I used PET-MAD-S 1.6 in UPET to find which of 14 crystals that contain tellurium reaches a volume per atom of 25.9 Å³. The tolerance was 0.6 Å³, and each run covered one candidate. This table lists the known mean atomic mass of every candidate.

| candidate | mean atomic mass (u) |
|---|---|
| SnPbTe2 (R3m) | 145 |
| Cd2HgTe2Se (Imm2) | 127 |
| InAuTeS (R3m) | 118 |
| BeSnTeC (I2_12_12_1) | 67 |
| Sb2TeS2 (I4/mmm) | 87 |
| Ge2TeS (R-3m) | 76 |
| Sb2Te2Se (P2_1/m) | 116 |
| Mg4TeSeS2 (P3m1) | 46 |
| CdHg3Te2S2 (P4/mmm) | 129 |
| Zn4TeS3 (P-43m) | 61 |
| Ga2In6Te6SeS (P1) | 107 |
| MgCdTe2 (P-4m2) | 98 |
| B2TeS2 (I4_1md) | 43 |
| Cd3TeSe2 (P6_3mc) | 104 |

I went by a trend seen in earlier results for crystals that contain tellurium. Those with a higher mean atomic mass mostly have a larger volume per atom. BeSnTeC came first. Its volume per atom is 19.3 Å³. That is too low. So the next candidate has a higher mean atomic mass: Cd3TeSe2, at 104 u. It gives 30.9 Å³. A straight line through the last two results puts the target at a mean atomic mass of about 88 u. Sb2TeS2 comes nearest among those left, at 87 u. It gives 25.6 Å³. Sb2TeS2 meets the target with 25.6 Å³. That took three runs.